Finding the thickness of a film with (11-20) faces at which BeO (wurtzite) reaches a target band gap

At what thickness of a film with (11-20) faces is the band gap of BeO (wurtzite) 8.367 eV, to within 0.002 eV? We find out with PBE0@PBE calculations in GPAW 26.7.0. All structures were relaxed with PBEsol before these calculations. Runs are possible only at 5.4, 8.1, 10.8 and 13.5 Å.

The first run, at 5.4 Å, gives 8.233 eV.

The first run sits at an end of the available range, and its value is too low. This leaves settings on one side only. The next run uses 10.8 Å and gives 8.366 eV. This meets the target of 8.367 eV within the tolerance, and the search stops.